Let's find a crystal among 12 crystals of space group Cm whose minimum direct gap is 5.3 eV, within 0.2 eV. We run VASP with PBE0 on one candidate at a time. Before any of this, the structures had already been relaxed with r2SCAN.

We don't have to calculate the mean atomic mass. It is already known for all candidates:

```
candidate   mean atomic mass (u)
Hf2TiGeO8                  50.46
HfTiO4                     48.39
AlIn5P6                    65.58
ScAl3O6                    22.19
MgVAsO6                    27.35
GaIn3P4                    67.26
AlGaIn4As6                 83.79
AlIn5As6                   87.55
GaAl3N4                    25.84
AlIn5Sb6                  110.97
AlIn5N6                    57.09
Ga6Sb5As                   91.84
```

Among crystals of space group Cm, earlier results show that a higher mean atomic mass mostly comes with a smaller minimum direct gap. This guides which candidate we try next.

Our first choice is AlIn5Sb6, and we get 1.1 eV. This is below the target. The next crystal is Hf2TiGeO8, whose mean atomic mass of 50.46 u is lower. It gives 5.4 eV. This is the one, so we stop the search here.